Here we search for the strain along [11-20] under uniaxial stress that brings the mean nearest-neighbour distance of AlGa5N6 (P31m) to 1.9452 Å, to within 0.0009 Å. Each trial is a calculation with PET-OMat-S in UPET 0.3.1. Only -2, -1, 0, +1 and +2 % are available as settings for the runs, and any answer must be chosen from among them.

A first run at 0 % gives us 1.9392 Å. With a value that is too low, we can use what physics tells us to pick the next setting. In this case stretching a crystal usually moves its atoms apart, which points toward +1 %, and that setting gives 1.9422 Å.

A linear estimate from the last two runs points to roughly +2.0 %. The nearest setting we can use is +2 %, which gives 1.9452 Å. That result is close enough to the target, 1.9452 Å, and the search ends after three runs.